Target: a band gap of 0.614 eV for AlInAs2 (P-4m2), within 0.007 eV. Setting varied: biaxial strain in the (001) plane. Method: PBEsol in GPAW. Values are available at -1.2, 0, +1.2 and +2.4 %. Other settings have no entries.

The first run, at +1.2 %, gives 0.627 eV. Too high. A single run gives no direction, so we try +2.4 %. The result is 0.593 eV. The results for +1.2 % and +2.4 % lie on either side of 0.614 eV. No setting lies between them. Neither result is within the tolerance. The best one is +1.2 %, which gives 0.627 eV. A straight line gives about +1.7 % for the target.